The question here concerns BeO (wurtzite): for what biaxial strain in the (0001) plane is its band gap equal to 10.50 eV, within 0.02 eV? I address it with G0W0@PBEsol, as implemented in VASP 6.6.1. I did not relax the structures with the method used for the properties but beforehand, with PBEsol. The available data are limited to the settings -1, -0.5, 0, +0.5 and +1 %.

A first calculation at 0 % yields 10.37 eV. This is too low. Since one run does not tell me in which direction to move, I made a second run at +0.5 %, which gives 10.25 eV.

From the last two runs, a linear estimate puts the target at roughly -0.54 %. At -0.5 %, the nearest available setting, the result is 10.49 eV. This meets the target of 10.50 eV within the tolerance, which concludes the search.